At which share of Sn replaced by Ge does the band gap of SnO2 (rutile) reach 1.183 eV, within 0.030 eV? Calculations with PBEsol in VASP 6.6.1 answer this. The data set covers 0, 25, 50, 75 and 100 % and no other settings.

The search begins at 25 %, with a result of 0.885 eV.

This is too low. One run does not show which way to go, so a second run is made at 75 %. It gives 1.184 eV. This is close enough to 1.183 eV. The search is complete.